# Share of Th replaced by Y required for a target lattice parameter a in ThN (rock salt)

This record addresses the following question: at which share of Th replaced by Y does the lattice parameter a of ThN (rock salt) reach 5.17 Å, within 0.01 Å? The answer is determined by calculations with r2SCAN in VASP. The search is restricted to the computed settings, namely 0, 25, 50, 75 and 100 %.

Starting at 50 %, the value obtained is 5.05 Å.

The value is too low, and a single point does not indicate the direction of change. A second run at 100 % gives 4.90 Å.

On a straight line through the last two results, the target lies at approximately 10 %. At 0 %, the closest available setting, the value is 5.17 Å.

This is within the tolerance, and the search ends here.

The runs described above are listed in the table below in the order in which they were carried out.

```
share replaced (%),a (Å)
50,5.05
100,4.90
0,5.17
```